Selection among crystals of space group P4/mmm by net spin moment per atom

This entry searches 8 crystals of space group P4/mmm for a net spin moment per atom of 1.14 μB. A deviation of 0.04 μB is accepted. Each candidate is calculated in turn with PBE in FLEUR. The structures used here come from an earlier relaxation with PBEsol. The density of states near the Fermi level of every candidate is known from earlier calculations. It is listed below.

| candidate | DOS within 0.2 eV of the Fermi level (states/eV per atom) |
|---|---|
| Ga3Co2Ir | 0.404 |
| LaMnAu2 | 0.648 |
| TaCrC2 | 0.567 |
| TiTaCo2 | 1.137 |
| Fe3Pt | 0.904 |
| Sr2MnCoO6 | 0.538 |
| Al5CoW2 | 0.406 |
| MnFeNi5Pd | 0.667 |

Earlier results for crystals of space group P4/mmm show a trend. Those with a higher density of states near the Fermi level mostly have a larger net spin moment per atom. This guides the choice of candidate.

Candidate one is LaMnAu2. The calculated value is 1.03 μB. The value is too low. The search moves to a higher density of states near the Fermi level. For Fe3Pt, with 0.904 states/eV per atom, the result is 2.13 μB. The last two results, joined by a straight line, suggest a density of states near the Fermi level of about 0.674 states/eV per atom. Among those left, MnFeNi5Pd (0.667 states/eV per atom) is closest, and it gives 1.23 μB. No match was found. For the wanted crystal, the density of states near the Fermi level should lie between 0.648 states/eV per atom and 0.667 states/eV per atom. This follows from the results so far and from the rule that guided the search. No candidate left untried falls between these values. The result nearest to this range was that of MnFeNi5Pd, at 1.23 μB.